The target is a density of 4.6 g/cm³, within 0.1 g/cm³, among 13 crystals that contain lithium. Each candidate is calculated in turn with PET-OMAD-S+D3(BJ), using UPET.

The table lists the candidates with their known mean atomic masses.

| candidate | structure | mean atomic mass (u) |
|---|---|---|
| NaLiTaNbO6 | R3 | 40.0 |
| LiGaSe2 | P-3m1 | 58.7 |
| LiGa2AgO4 | P3m1 | 39.8 |
| Na2Li2VInO6 | Cm | 26.8 |
| Li5Cl2F3 | R-3m | 16.3 |
| NaLiNb2O6 | R3 | 31.2 |
| LiGaS2 | P-3m1 | 35.2 |
| Cs2LiVO4 | Cmc2_1 | 48.5 |
| NaLiTaVO6 | R3 | 35.8 |
| Cs4LiV2AgO8 | Cm | 54.8 |
| LiScS2 | R-3m | 29.0 |
| LiCl | rock salt | 21.2 |
| Li2VBiO6 | R3 | 37.0 |

Earlier results for crystals that contain lithium show that those with a higher mean atomic mass mostly have a higher density. This guides the choice among the candidates. The first candidate is NaLiTaVO6, with a density of 5.7 g/cm³. With the result too high, Na2Li2VInO6 is chosen for its lower mean atomic mass of 26.8 u. It returns 3.2 g/cm³. A straight line through the last two results puts the target at a mean atomic mass of about 31.8 u. Of the remaining candidates, NaLiNb2O6 comes nearest (31.2 u) and gives 4.7 g/cm³. This crystal matches the target of 4.6 g/cm³ and is the one that was looked for. The search ends after three runs.